The transverse strain of Zn2PbBi (Pm) is calculated at several values of strain along [001] under uniaxial stress with PBEsol in SIESTA 5.4.2, until it reaches −0.56 % to within 0.06 %. Calculations are available only at -1.6, -0.8, +0.8 and +1.6 %.

A first run at −0.8 % yields 0.31 %. At this stage the result is too high. It is known that a crystal that is stretched in one direction usually shrinks across it, so the search moved to +0.8 %, which gave −0.29 %. A straight line through the last two runs reaches the target at about +1.52 %. The nearest available setting is +1.6 %, which gives −0.57 %. The result is within the tolerance, and no further runs are needed.